The target was an effective hole mass of 2.2 mₑ, within 0.1 mₑ, and the candidates were 12 crystals of space group R-3m. I calculated them one at a time with mBJ in VASP. The geometries came from an earlier relaxation with r2SCAN. I started from the minimum direct gap values that earlier calculations had produced for the candidates:

```
candidate	minimum direct gap (eV)
LaTlS2	2.52
CuAg7O4	0.60
TaAgN2	1.74
NaCoO2	4.13
Na4HgAs2	1.81
HfSi5N8	3.15
LiAg7O4	0.89
Cs2LiLuCl6	6.80
InAg7O4	1.05
CsBiF4	5.86
Mg4Zn3O7	4.26
NaAg7O4	1.06
```

Earlier results for crystals of space group R-3m showed that those with a larger minimum direct gap mostly had a larger effective hole mass, so I used that to guide the choice.

First I calculated TaAgN2. Its effective hole mass was 0.4 mₑ. Since the value was too low, I went for CsBiF4, with a larger minimum direct gap of 5.86 eV. It came out at 2.2 mₑ. That matched the target of 2.2 mₑ within the tolerance, which made this crystal the answer.